Al2CoRu (P4/mmm): finding the share of Co replaced by Rh that gives a chosen longitudinal speed of sound

The task is to find the share of Co replaced by Rh that gives Al2CoRu (P4/mmm) a longitudinal speed of sound of 6.494 km/s, to within 0.010 km/s. The longitudinal speed of sound is calculated with PET-OMat-S in UPET. Runs are possible at 0, 33.3, 66.7 and 100 % and at no other setting.

Starting at 66.7 %, we obtain 6.547 km/s. The value exceeds the target. To learn the direction, we try 0 %, which gives 6.715 km/s. The last two runs define a straight line. It meets the target at roughly 88 %, so the next run is at 100 %. The value is 6.498 km/s. The tolerance is satisfied. The search therefore ends.